The aim was to find the strain along [0001] under uniaxial stress at which the volume per atom of Ga2InAu2 (P6_3/mmc) reached 20.505 Å³, within 0.010 Å³. Calculations with optB86b-vdW in VASP 6.6.1 were used to answer this. Calculations could be carried out only at 0, +1, +2 and +3 %.

At 0 %, the first run gave 20.446 Å³.

The run left the value too low. As stretching a crystal usually gives it more volume, the setting was moved to +1 %, and the result was 20.499 Å³.

This value was accepted as within the tolerance, which ended the search.